The goal is a crystal with a density of 5.45 g/cm³, within 0.10 g/cm³. The candidates are 10 crystals of three elements. We compute them one after another with vdW-DF-cx in SIESTA. The table below lists the known mean atomic mass of each candidate.

```
candidate  structure  mean atomic mass (u)
Cu2SnSb        P-6m2                 91.89
Hf3TiN4         R-3m                 79.92
CrBC            R-3m                 24.94
TaPtSe4         P2/m                115.32
InNi2Sb        P-6m2                 88.49
ZnCdO2          P3m1                 52.45
Cd2SeS           R3m                 83.96
K4Br2O        I4/mmm                 47.46
Ca3PbO         Pm-3m                 68.69
Ti2NbN3         Cmcm                 38.44
```

Among crystals of three elements, those with a higher mean atomic mass mostly have a higher density, according to earlier results. The search uses this trend.

Our first candidate, Hf3TiN4, yields 11.98 g/cm³. The result is too high. We therefore pick a crystal with a lower mean atomic mass: CrBC, at 24.94 u. It gives 5.41 g/cm³. This crystal is therefore the one sought, and the search ends.